### Screening of crystals of four elements for a given effective electron mass

From a set of 9 crystals of four elements, a crystal with an effective electron mass of 0.21 mₑ, within 0.01 mₑ, is to be found. For this, r2SCAN calculations in the unnamed code are carried out on one candidate after another.

The following table gives, for each candidate, the band gap taken from earlier calculations.

```
candidate	band gap (eV)
Si2GeSnO8 (C2)	4.2
NaMgAlSe3 (C2/c)	1.9
AlGaAu2S4 (I-4)	0.8
HfSiSn2O8 (P2)	3.2
MgZnTeSe (Cc)	2.4
Ba2ZrHfO6 (P4/mmm)	3.9
BaYSe2F (P4/mmm)	2.0
KLiTa2O6 (R32)	3.0
LiInCo4Se8 (F-43m)	0.5
```

Earlier results for crystals of four elements show that those with a larger band gap mostly have a larger effective electron mass. This guides the choice of candidates.

For Si2GeSnO8, the first candidate, the result is 0.60 mₑ. The result lies above the target. Moving to a smaller band gap, the next candidate is AlGaAu2S4 (0.8 eV), which gives 0.14 mₑ. Because the result lies below the target, the choice falls on a crystal with a larger band gap, namely NaMgAlSe3 (1.9 eV). The calculated value is 0.21 mₑ. This satisfies the tolerance, so the crystal is the one sought. The search required three runs in total.